Target: a maximum atomic spin moment of 1.58 μB, within 0.08 μB, among 10 crystals that contain yttrium. Candidates are computed in turn with PBEsol in Quantum ESPRESSO 7.5. Each candidate's mean nearest-neighbour distance, taken from earlier calculations:

| candidate | structure | mean nearest-neighbour distance (Å) |
|---|---|---|
| YFeO3 | P6_3/mmc | 1.97 |
| YRu3Pb2 | P6/mmm | 2.79 |
| YNi5 | P6/mmm | 2.46 |
| YCo3Ni2 | Cmmm | 2.44 |
| YCrO4 | I4_1/a | 1.81 |
| YFe2 | P6_3/mmc | 2.65 |
| YIn2Ru3 | P6/mmm | 2.76 |
| YFeS3 | cubic perovskite | 2.41 |
| YCo5 | P6/mmm | 2.46 |
| YNi3 | Cu3Au type | 2.68 |

For crystals that contain yttrium, earlier results suggest that the maximum atomic spin moment is mostly smaller where the mean nearest-neighbour distance is larger, so the choice follows the mean nearest-neighbour distance.

Starting with YFeO3, the calculated maximum atomic spin moment is 3.15 μB. This is too high. The next candidate should have a larger mean nearest-neighbour distance. YNi5, at 2.46 Å, gives 0.37 μB. To go up, the next choice is YFeS3, whose mean nearest-neighbour distance of 2.41 Å is smaller. It gives 2.16 μB. To come down, the next choice is YCo3Ni2, whose mean nearest-neighbour distance of 2.44 Å is larger. It gives 1.56 μB. The result meets the target of 1.58 μB, which ends the search with this crystal.